# The strain along [11-20] under uniaxial stress at which ZnS (wurtzite) attains a specified band gap

The band gap of ZnS (wurtzite) is to be brought to 2.18 eV, within 0.01 eV, by adjusting the strain along [11-20] under uniaxial stress. All runs use PBE in FLEUR. Prior to these calculations, all structures were relaxed using PBEsol. Only the settings -3, -2, -1 and 0 % are accessible to the calculations.

At 0 %, the initial calculation yields 2.29 eV.

An extreme setting was used for the first run, and the resulting value exceeded the target. The remaining settings all lie on one side of it. Of these, -1 % came next and gave 2.26 eV.

On a linear estimate from the last two runs, about -3.7 % is required. The run at -3 %, closest to this, gives 2.18 eV.

This lies within the tolerance, and the search ends here.